For MnGaFeAs (P2_1), the biaxial strain in the (010) plane is sought at which the maximum atomic spin moment equals 2.540 μB, within 0.006 μB. Calculations with r2SCAN, carried out in the unnamed plane-wave code, provide the answer. Before these calculations, the structures were relaxed with a different method, PBEsol. The available settings are restricted to 0, +0.75, +1.5 and +2.25 %, and no intermediate values can be computed.

The search begins at +0.75 %, where the value obtained is 2.581 μB.

The value exceeds the target. One run alone does not indicate the direction of change, so a further run follows at +1.5 %, giving 2.618 μB.

A linear estimate from the last two results places the target near −0.08 %. The run is therefore made at 0 %, the closest setting available, and yields 2.541 μB.

It agrees with the target of 2.540 μB within the tolerance, which concludes the search.